### Which of the crystals that contain arsenic has the wanted density

Goal: among 12 crystals that contain arsenic, find one whose density is 2.69 g/cm³ within 0.09 g/cm³. Calculations use optB88-vdW in SIESTA 5.4.2, one crystal at a time.

The table lists the known mean atomic mass of every candidate.

| candidate | structure | mean atomic mass (u) |
|---|---|---|
| Al5As3P2 | R3m | 42.16 |
| Al2GaAs3 | P3m1 | 58.08 |
| AsP3 | Cm | 41.96 |
| Na3As | Fm-3m | 35.97 |
| Hf3As2S3 | P-62m | 97.69 |
| Cd2AsBr | R3m | 94.91 |
| In4Sb3As | P-43m | 112.44 |
| Cd2AsI | R3m | 106.66 |
| In2AsP | P3m1 | 83.88 |
| CdAsSe3 | R-3 | 84.85 |
| GaInAsP | Pmm2 | 72.61 |
| AlGa2As3 | P6_3mc | 65.20 |

Earlier results for crystals that contain arsenic show that a higher mean atomic mass mostly goes with a higher density. This guides the choice. The search begins with In2AsP. The result is 4.90 g/cm³. Too high. Next is AsP3, whose mean atomic mass is lower, at 41.96 u. The result is 3.25 g/cm³. Above target. Na3As has a lower mean atomic mass, 35.97 u, and gives 2.65 g/cm³. This is the crystal we wanted. We stop here.